### Going through crystals of the CsCl type to match a Fermi velocity

Let's search 11 crystals of the CsCl type for one whose Fermi velocity comes to 3.4 ×10⁵ m/s, within 0.3 ×10⁵ m/s, calculating one candidate at a time with WC in GPAW.

Earlier calculations have the volume per atom for all the candidates, listed below.

| candidate | volume per atom (Å³) |
|---|---|
| TaPt | 16.68 |
| GeSe | 19.73 |
| PbSe | 25.38 |
| CdO | 11.96 |
| SnSe | 23.43 |
| TiRh | 14.64 |
| HfCo | 15.33 |
| MnRu | 12.97 |
| LiZn | 14.23 |
| VPt | 14.75 |
| ZnIn | 20.27 |

So for crystals of the CsCl type, earlier results say the volume per atom and the Fermi velocity mostly rise together. A larger volume per atom tends to mean a higher Fermi velocity, and we pick on that basis.

We start with GeSe, whose Fermi velocity comes out as 8.1 ×10⁵ m/s.

That is too high, so a crystal with a smaller volume per atom comes next: TiRh, with a volume per atom of 14.64 Å³. It gives 3.5 ×10⁵ m/s.

So the search is over, since this crystal is the one being looked for.